### Selecting from crystals of the CdI2 type by maximum zone-centre phonon frequency without LO shift

Which of 9 crystals of the CdI2 type has a maximum zone-centre phonon frequency without LO shift of 306.3 cm⁻¹, within 9.0 cm⁻¹? The search answers this by calculating one candidate at a time with LDA in SIESTA 5.4.2.

The following table gives the mean atomic mass of each candidate, known beforehand.

```
candidate,mean atomic mass (u)
Co2Ir,103
ZrS2,52
TaSe2,113
SnO2,50
PtTe2,150
NbSe2,84
GeSe2,77
HfTe2,145
NbS2,52
```

The choice of candidates is guided by earlier results. For crystals of the CdI2 type, those with a higher mean atomic mass mostly have a lower maximum zone-centre phonon frequency without LO shift.

SnO2 is calculated first. It gives 495.6 cm⁻¹.

The value is above the target. The next candidate should have a higher mean atomic mass. TaSe2 has 113 u, and it gives 269.5 cm⁻¹.

A linear estimate gives about 103 u for the mean atomic mass. Among the remaining crystals, Co2Ir at 103 u is nearest. It gives 311.6 cm⁻¹.

This value is close enough to the target. No further crystal is checked.